The aim is a formation energy of -0.421 eV/atom, within 0.020 eV/atom, among 10 crystals that contain actinium. Each candidate gets its own PET-OMat-S calculation in UPET.

Previous calculations give these mean nearest-neighbour distances for the candidates.

| candidate | structure | mean nearest-neighbour distance (Å) |
|---|---|---|
| Ac4MgHgGe2 | R-3m | 3.42 |
| Ac3In | P6_3/mmc | 3.64 |
| Ac2ZnSn | Heusler | 3.48 |
| Ac2ZnPb | Heusler | 3.52 |
| Ac3Ge | P6_3/mmc | 3.51 |
| Ac2ZnGe | Heusler | 3.37 |
| Ac3Si | P6_3/mmc | 3.45 |
| Ac3La | Cu3Au type | 3.93 |
| Ac4LiHgGe2 | R-3m | 3.38 |
| AcLa3 | Cu3Au type | 3.80 |

Previous data on crystals that contain actinium link a larger mean nearest-neighbour distance to a higher formation energy in most cases, and that steers which candidate comes next.

Ac3La is calculated first and gives 0.009 eV/atom. Above target, so the next pick is Ac3Ge, whose mean nearest-neighbour distance, 3.51 Å, is smaller. Result: -0.160 eV/atom. Too high. Next is Ac4LiHgGe2, which has a smaller mean nearest-neighbour distance (3.38 Å), giving -0.419 eV/atom. Ac4LiHgGe2 meets the target with -0.419 eV/atom, after three runs.